## Controlling the maximum zone-centre phonon frequency without LO shift of ZnS (zinc blende) through the biaxial strain in the (001) plane

To locate the biaxial strain in the (001) plane giving a maximum zone-centre phonon frequency without LO shift of 287.9 cm⁻¹ (within 1.0 cm⁻¹) for ZnS (zinc blende), a series of PBEsol calculations was run in Quantum ESPRESSO. The grid of settings comprised -3.6, -2.4, -1.2 and 0 % only.

The search began at 0 %, where the value was 280.8 cm⁻¹.

The starting run was made at the end of the available range, and its value was too low. Only settings on one side were left, and -1.2 % was tried next. It gave 288.2 cm⁻¹.

With this result inside the tolerance, the search ended.

The setting at which exactly 287.9 cm⁻¹ would be reached, interpolated between the runs, was about -1.15 %.